**Search among crystals of space group R3m for a given isotopically pure lattice thermal conductivity at 300 K**

Candidates are 10 crystals of space group R3m. Want isotopically pure lattice thermal conductivity at 300 K at 28.70 W/(m K), within 1.00 W/(m K). PET-MAD-S 1.6 in UPET, one at a time.

Known from earlier runs: the transverse speed of sound of each candidate. See the table.

```
candidate    transverse speed of sound (km/s)
GeTe                                      2.0
CuGeAsS                                   2.6
Al4Sb3As                                  2.7
Al4AsP3                                   4.1
GaIn6Sb7                                  2.0
In5As3P2                                  2.2
Al3Ga2As3P2                               3.3
In7Sb6As                                  2.0
In5Sb3P2                                  2.0
AlInBi2                                   1.8
```

Earlier results on crystals of space group R3m: transverse speed of sound and isotopically pure lattice thermal conductivity at 300 K mostly rise together. A higher transverse speed of sound usually means a higher isotopically pure lattice thermal conductivity at 300 K. This guides which candidate to try.

1. Began with CuGeAsS, which gives 10.11 W/(m K).
2. This is below the target, so a crystal with a higher transverse speed of sound is next: Al3Ga2As3P2, with 3.3 km/s. It gives 36.21 W/(m K).
3. The value is too high. With a lower transverse speed of sound of 2.7 km/s, Al4Sb3As is next and gives 31.29 W/(m K).

Search stopped. The results so far and the search rule say the wanted crystal should have a transverse speed of sound between 2.6 km/s and 2.7 km/s. No untried candidate falls in that range. Closest result: Al4Sb3As, with 31.29 W/(m K).